The task is to find the biaxial strain in the (100) plane at which Y2MgNiAg (Cmmm) has a density of 5.449 g/cm³, within 0.010 g/cm³, using PET-OMat-S in UPET. Calculations are available only at the following settings: 0, +1.5, +3 and +4.5 %.

At +4.5 %, the first run yields 5.188 g/cm³. Because stretching a crystal usually lowers its density and the value so far is too low, +1.5 % is the setting to try next. It gives 5.363 g/cm³. The last two runs, joined by a straight line, meet the target at about 0.0 %. The run at 0 %, the nearest available, gives 5.447 g/cm³. This is within the tolerance, which ends the search after three runs.

The following table gives every run in order of execution.

| strain (%) | density (g/cm³) |
|---|---|
| 4.5 | 5.188 |
| 1.5 | 5.363 |
| 0 | 5.447 |